We searched 14 crystals of space group Cm that contain selenium for a crystal whose formation energy equals −0.227 eV/atom to within 0.020 eV/atom, calculating one candidate at a time with PET-OMAD-S in UPET 0.3.1.

For all candidates, the mean atomic mass had been determined previously. The values are listed below.

| candidate | mean atomic mass (u) |
|---|---|
| Bi3SbTe5Se | 146.57 |
| BiSb3Te5Se | 129.12 |
| Cu2HgSnSeS3 | 77.69 |
| In4Te2SeS | 103.19 |
| Cd4Te3Se | 113.93 |
| Cd3Pb9Te6SeS5 | 133.62 |
| Sb2As2Te5Se | 111.03 |
| Cd6TeSe3S2 | 91.92 |
| Mg2SeS | 39.91 |
| Na2ZnSnSe3S | 62.38 |
| ZnHg3Te2Se2 | 135.04 |
| Al4Te2SeS | 59.27 |
| Ga4Te2SeS | 80.64 |
| ZnCd4Se4S | 86.30 |

Earlier results for crystals of space group Cm that contain selenium showed that those with a higher mean atomic mass mostly had a higher formation energy. This guided the choice of candidates.

For Na2ZnSnSe3S, the first crystal calculated, the result was −0.721 eV/atom. Since the value fell short of the target, the next candidate had a higher mean atomic mass. This was Cd4Te3Se (113.93 u), which gave −0.414 eV/atom. Fitting a straight line to the last two points gave a mean atomic mass of roughly 145.33 u for the target. The candidate nearest to this, Bi3SbTe5Se (146.57 u), gave −0.217 eV/atom. This crystal was therefore the one sought, and the search ended.